### Searching films with (001) faces for a wanted value of ionisation energy

We searched among 8 films with (001) faces for one with an ionisation energy of 5.61 eV, within 0.10 eV, calculating the ionisation energy of one candidate at a time with HSE06 in Quantum ESPRESSO. We took the crystal structures as previously relaxed with PBEsol. The table below lists the band gap of each candidate, taken from earlier calculations.

| candidate | crystal structure | film | band gap (eV) |
|---|---|---|---|
| NaSi2(001) | P4_132 | 6.4 Å | 0.59 |
| CsCl(001) | rock salt | 3.4 Å | 5.50 |
| Si(001) | diamond | 9.5 Å, H-capped | 1.99 |
| Ba2ICl3(001) | – | 9 Å, I at the surface | 5.46 |
| CsKH2(001) | – | 11 Å, Cs at the surface | 1.96 |
| TiO2(001) | – | 7 Å, O at the surface | 2.95 |
| CsBr(001) | rock salt | 7.2 Å | 5.31 |
| KH(001) | – | 11 Å, K at the surface | 3.85 |

For films with (001) faces, earlier results indicated that a larger band gap mostly went with a higher ionisation energy. We used this to choose among the candidates. Starting with NaSi2(001), we found an ionisation energy of 4.37 eV. The value lay below the target, so the search moved to a larger band gap. For Si(001), with 1.99 eV, the calculation gave 5.55 eV. The result was within the tolerance of the target, which identified this crystal as the one sought.